Calculations with PET-OMat-S in UPET 0.3.1 determine the pressure at which ZrGeO4 (Cmmm) has a mean nearest-neighbour distance of 1.947 Å, to within 0.001 Å. The available settings are limited to 0, 1.5, 3, 4.5 and 6 GPa.

The search begins at 0 GPa, with a result of 1.963 Å.

Pressure usually brings the atoms closer together. With the value too high, the next run uses 3 GPa and gives 1.952 Å.

A straight line through the last two runs reaches the target at about 4.4 GPa. The nearest available setting, 4.5 GPa, gives 1.947 Å.

The target was 1.947 Å. This result is within tolerance, and the search stops here.